# SrO (rock salt): band gap against biaxial strain in the (001) plane

Search over biaxial strain in the (001) plane for SrO (rock salt). Goal: band gap = 3.025 eV within 0.007 eV. Runs: LDA, VASP. Runs are available only at 0, +0.75, +1.5 and +2.25 %.

At 0 %: 3.068 eV.
Result of the first run is above the target. That run already sat at the limit of the range, so the search can only move one way. +1.5 % gives 2.973 eV.
From a linear fit to the last two runs, target near +0.68 %. Closest setting +0.75 % gives 3.020 eV.
That meets the tolerance. No further runs needed.